Take Si3C (P-4m2). We change its share of Si replaced by Sb until the lattice parameter c is 5.0354 Å, within 0.0030 Å. The calculations are PBE, done in VASP 6.6.1. Nothing between the listed points is computed. The available settings are 0, 3.33, 8.33 and 16.67 %.

The first run is at 16.67 %. It gives 5.1819 Å. With the extreme setting yielding an excessive value in the first run, the remaining candidates all lie on a single side. The subsequent calculation at 3.33 % returns 5.0405 Å. That step went the right way, but not far enough. So we go further, to 0 %. It gives 5.0263 Å. The target 5.0354 Å is between two neighbouring settings, 0 % and 3.33 %. Each result is outside the tolerance. The closer of the two is 3.33 %, which gives 5.0405 Å. If we connect the two results with a straight line, it reaches the target at about 2.1 %.